## The minimum optical phonon frequency of InF3 (R-3c) as we varied the biaxial strain in the (0001) plane

We used Quantum ESPRESSO 7.5 with PBEsol to work out which biaxial strain in the (0001) plane gave InF3 (R-3c) a minimum optical phonon frequency of 96.95 cm⁻¹, allowing 0.70 cm⁻¹ either way. Only the settings -1.5, -0.75, 0, +0.75 and +1.5 % are admissible for the calculations.

To begin with we ran at 0 %, and the result was 101.43 cm⁻¹.

Since the result was too high and one run said nothing about the direction, the next run went at +1.5 %. It came out at 92.87 cm⁻¹.

Joining the last two results with a straight line pointed to about +0.79 % for the target. The run at +0.75 %, the nearest available setting, gave 96.94 cm⁻¹.

That was within the tolerance, so we stopped there.